Determination of the pressure at which LuAlO3 (C2/m) attains a specified lattice parameter b

At which pressure does the lattice parameter b of LuAlO3 (C2/m) come to 3.053 Å, to within 0.002 Å? This is answered here by PET-OMat-S+D3(BJ) calculations using UPET. No settings other than 0, 2, 4 and 6 GPa are available for runs.

A first calculation is made at 0 GPa, with the result 3.099 Å. Because pressure usually shortens the lattice parameters, a value that is too high indicates on which side the search should continue. Accordingly, 2 GPa is tried next, and 3.084 Å is obtained. A straight line through the last two runs reaches the target at about 6.1 GPa. The nearest available setting, 6 GPa, gives 3.052 Å. The target of 3.053 Å is thus reached within the tolerance, and the search ends here.